**Finding the biaxial strain in the (100) plane at which Na6CdSn2 (C2/m) reaches a given density**

In this exercise we look for the biaxial strain in the (100) plane at which Na6CdSn2 (C2/m) has a density of 3.25 g/cm³, within 0.01 g/cm³. The calculations are done with PBEsol in VASP. Only the settings -3, -2, -1 and 0 % are open to calculation, so the search proceeds over this list alone.

We begin at 0 % and obtain 3.17 g/cm³. So far the value is too low. Since stretching a crystal usually lowers its density, the next setting should lie on the side that corrects this, and we therefore try -1 %, which gives 3.21 g/cm³. If the last two results are joined by a straight line, the target falls at about -2.0 %. We calculate at -2 %, the available setting nearest to it, and get 3.25 g/cm³. This is within the tolerance of the target, so the search ends here.